The question is: what biaxial strain in the (001) plane brings the volume per atom of CoGe2 (rutile) to 16.680 Å³, to within 0.020 Å³? The calculations use AM05 in VASP. Only the following settings can be used in a run: 0, +1, +2 and +3 %.

We start at 0 %. The result is 16.232 Å³. At this point the result is too low. It is known that stretching a crystal usually gives it more volume. Applying this, the next setting is +1 %, and the run gives 16.386 Å³. A linear estimate from the last two runs puts the target near +2.9 %. We use the closest available setting, +3 %. It gives 16.679 Å³. The value is close enough to the target of 16.680 Å³, so no further run is needed.

For reference, the runs described so far are given below in the order of calculation.

| strain (%) | volume per atom (Å³) |
|---|---|
| 0 | 16.232 |
| 1 | 16.386 |
| 3 | 16.679 |